### Search for the pressure that sets the density of TaGaAs2Br2 (Pm)

For TaGaAs2Br2 (Pm), the pressure is sought at which the density equals 6.77 g/cm³ to within 0.01 g/cm³. Each run uses PBE+D3(BJ) in VASP 6.6.1. The available settings are limited to 0, 0.5, 1 and 1.5 GPa.

A first calculation at 1 GPa gives 6.96 g/cm³. It is known that pressure raises the density. With the value so far too high, the search moves to 0.5 GPa, which yields 6.87 g/cm³.

The last two runs, joined by a straight line, point to about −0.06 GPa. At 0 GPa, the nearest available setting, the result is 6.77 g/cm³. This run is within the tolerance, and the search concludes after three runs.